Which of the 15 crystals of three elements has a density of 7.3 g/cm³, to within 0.3 g/cm³? The density is calculated for one candidate at a time with PBEsol in VASP.

The candidates, with their known values of mean atomic mass, are as follows.

| candidate | structure | mean atomic mass (u) |
|---|---|---|
| Ga5InN6 | P4/mmm | 45.62 |
| AgAu2Pt3 | Amm2 | 181.17 |
| Nd2Zr2O7 | Fd-3m | 52.99 |
| GaAsO3 | R3m | 38.53 |
| AlMo4S8 | F-43m | 51.33 |
| TiMoS4 | P-4m2 | 45.34 |
| K5Br2Cl3 | Immm | 46.16 |
| Al5InN6 | P31m | 27.81 |
| WMo5N6 | C2/m | 62.30 |
| Mg7ZnO8 | Cmmm | 22.72 |
| GaCu3O3 | R32 | 44.05 |
| Ag3PO3 | R3c | 57.51 |
| CuAg5Sn6 | P-3m1 | 109.60 |
| AlInBi2 | P-4m2 | 139.94 |
| In8AuPd | C222 | 122.20 |

In earlier results for crystals of three elements, crystals whose mean atomic mass is higher mostly have a density that is higher as well. This trend steers the search. First, GaAsO3 is calculated, giving 5.1 g/cm³. As the value falls short of the target, a crystal with a higher mean atomic mass is chosen next. This is WMo5N6, at 62.30 u, and the result is 10.5 g/cm³. From the last two results, a linear estimate places the target at about 48.21 u in mean atomic mass. Among those left, K5Br2Cl3 is nearest, with 46.16 u, and returns 2.4 g/cm³. A straight line through the last two results puts the target at a mean atomic mass of about 55.92 u. Of the remaining candidates, Ag3PO3 comes closest (57.51 u), and it gives 7.2 g/cm³. This crystal meets the target of 7.3 g/cm³, which concludes the search after four runs.